The task is to find, among 11 crystals of space group P4/mmm, a crystal with a Young's modulus of 375 GPa, to within 10 GPa, calculating one candidate at a time with PBE in CP2K 2026.2.

Here is the volume per atom for each candidate, taken from earlier calculations:

| candidate | volume per atom (Å³) |
|---|---|
| ZrZn2In | 18.64 |
| TaAl6W | 15.62 |
| WSiGe | 14.58 |
| WSnO4 | 10.93 |
| HfNbN2 | 11.25 |
| FeRu | 12.26 |
| Ba2ZrHfO6 | 15.05 |
| Al3Co | 14.18 |
| ScBN2 | 9.38 |
| CdSnSeS | 24.65 |
| AlTlSeS | 23.26 |

For crystals of space group P4/mmm, earlier results show that the volume per atom and the Young's modulus mostly move in opposite directions, with a larger volume per atom going along with a lower Young's modulus, and that guides the search.

We start with CdSnSeS, and its Young's modulus comes out as 71 GPa. The value is too low. The next choice is therefore WSiGe, which has a smaller volume per atom of 14.58 Å³, and its result is 369 GPa. So this is the crystal we were looking for.